**Screening crystals of space group R-3m for a given mean nearest-neighbour distance**

This section looks for a mean nearest-neighbour distance of 2.679 Å, within 0.040 Å, among 12 crystals of space group R-3m. We compute the mean nearest-neighbour distance of each candidate separately, with r2SCAN in VASP. The table below gives the known mean atomic mass of each candidate.

```
candidate   mean atomic mass (u)
KLaO2                       52.5
Ti5Al2C3                    32.9
Cu2H3ClO3                   23.7
NaYS2                       44.0
BaZrN2                      64.1
HgSn3S4                     85.6
Zr2AlRh4As                  87.0
GaAs                        72.3
RbTlO2                      80.5
Cs4TeS                     115.2
Mg3ZnSi2O8                  23.0
Li4BrN                      20.3
```

Earlier results for crystals of space group R-3m show that those with a higher mean atomic mass mostly have a larger mean nearest-neighbour distance. This guides the choice of candidate.

Mg3ZnSi2O8 is calculated first. It gives 1.779 Å. Too low. The next candidate should have a higher mean atomic mass. GaAs, at 72.3 u, gives 2.455 Å. A straight line through the last two results puts the target at a mean atomic mass of about 88.6 u. Of the crystals left, Zr2AlRh4As comes nearest, with 87.0 u. It gives 2.636 Å. This is too low. So a crystal with a higher mean atomic mass is next: Cs4TeS, with a mean atomic mass of 115.2 u. It gives 3.605 Å. The search aimed at 2.679 Å. From the results and the guiding rule, the mean atomic mass of the wanted crystal should fall between 87.0 u and 115.2 u. No untried candidate lies there. The value for Zr2AlRh4As, 2.636 Å, came closest. The search therefore ended without a result.